### Searching crystals that contain magnesium for a given Young's modulus

Among 8 crystals that contain magnesium I want to find one with a Young's modulus of 46.1 GPa, within 5.0 GPa. The Young's modulus is computed with SevenNet-l3i5 in SevenNet for one candidate after another.

Earlier calculations give me the volume per atom for each candidate, as follows.

| candidate | structure | volume per atom (Å³) |
|---|---|---|
| Mg2FeNiF8 | Immm | 11.7 |
| Mg6BiSbAs2 | Ama2 | 27.5 |
| Mg2ZrHfO6 | P4/mmm | 13.8 |
| MgZn4O5 | R-3m | 10.1 |
| MgIn2GeO6 | R3 | 11.5 |
| MgCdO2 | P4/mmm | 12.0 |
| KMgF3 | cubic perovskite | 13.3 |
| MgTe | wurtzite | 34.5 |

I rely on a pattern seen earlier for crystals that contain magnesium: those with a larger volume per atom mostly show a lower Young's modulus.

My first choice is Mg2ZrHfO6, with a result of 173.6 GPa.

That is too high, so I turn to a crystal with a larger volume per atom: MgTe, at 34.5 Å³. It gives 29.2 GPa.

Too low, then. I move to Mg6BiSbAs2, whose volume per atom is smaller at 27.5 Å³, and get 43.7 GPa.

That meets the target 46.1 GPa within the tolerance, so the search ends with this crystal.